The question is which of 12 crystals that contain lead has a mean nearest-neighbour distance of 1.5300 Å, to within 0.0500 Å. Candidates are calculated one after the other with CHGNet 0.3.0 in the chgnet package. The mean atomic mass is already known for every candidate. The table below lists it.

| candidate | mean atomic mass (u) |
|---|---|
| PbZrO3 (cubic perovskite) | 69.28 |
| Cd3WPb3Sb2O14 (P321) | 70.01 |
| Pb2TeSe (P4/mmm) | 155.24 |
| Zr3PbO4F6 (Fm-3m) | 47.06 |
| PbSe (rock salt) | 143.09 |
| HfPbO3 (Pbam) | 86.74 |
| GePbB2O6 (R-3) | 39.74 |
| SnPbTe2 (R-3m) | 145.28 |
| Sn3PbS4 (R-3m) | 86.45 |
| CaPb3 (Cu3Au type) | 165.42 |
| TaPbNO2 (P4/mmm) | 86.83 |
| SnPb4Te4Se (Imm2) | 153.69 |

Earlier work on crystals that contain lead links the mean atomic mass to the mean nearest-neighbour distance. Where the mean atomic mass is higher, the mean nearest-neighbour distance is mostly larger as well. This guides the selection.

1. The search starts with HfPbO3, which gives 2.1673 Å.
2. Since the result is too high, a candidate with a lower mean atomic mass is chosen. GePbB2O6 has a mean atomic mass of 39.74 u and gives 1.5624 Å.

With this result the sought crystal is found. The search is complete.